Finding the strain along [11-20] under uniaxial stress at which CdCl2 (R-3m) reaches a chosen mean nearest-neighbour distance

The aim here is a mean nearest-neighbour distance of 2.6673 Å for CdCl2 (R-3m), accurate to 0.0010 Å, and the setting to vary is the strain along [11-20] under uniaxial stress. All runs use PBE+D4 in CP2K 2026.2. It is worth stating the constraint explicitly: the only settings available for runs are 0, +0.8, +1.6 and +2.4 %.

The first calculation is done at 0 %. It gives 2.6733 Å. With the first run at one end of the range and its value too high, there is only one direction left to search. +0.8 % comes next and yields 2.6669 Å. With this the target of 2.6673 Å is reached within the tolerance, and the search ends after two runs. If we interpolate between the runs, the value of exactly 2.6673 Å falls near +0.750 %.